## Finding the strain along [100] under uniaxial stress at which NbCrN2 (P4/mmm) reaches a target Fermi velocity

In this protocol the strain along [100] under uniaxial stress is varied until the Fermi velocity of NbCrN2 (P4/mmm), calculated with PBEsol in SIESTA 5.4.2, matches 5.811 ×10⁵ m/s within 0.020 ×10⁵ m/s. The setup permits computations at -3, -1.5, 0, +1.5 and +3 %, and no further settings are included in the series.

Starting at -1.5 %, we obtain 5.916 ×10⁵ m/s.

This value is too high, and since a single run does not show which way to go, a second run is made at -3 %. It gives 5.934 ×10⁵ m/s.

The last step went the wrong way, so the next run is made on the other side, at 0 %, and gives 5.861 ×10⁵ m/s.

Fitting a straight line to the last two results suggests a setting of about +2.1 %. The run at +1.5 %, which is closest to this estimate, gives 5.778 ×10⁵ m/s.

Between the neighbouring settings 0 % and +1.5 % the result passes the target of 5.811 ×10⁵ m/s, but neither lies within the tolerance, so no setting is found. The nearest is +1.5 %, which gives 5.778 ×10⁵ m/s. A linear interpolation between the two results reaches the target at roughly +0.9 %.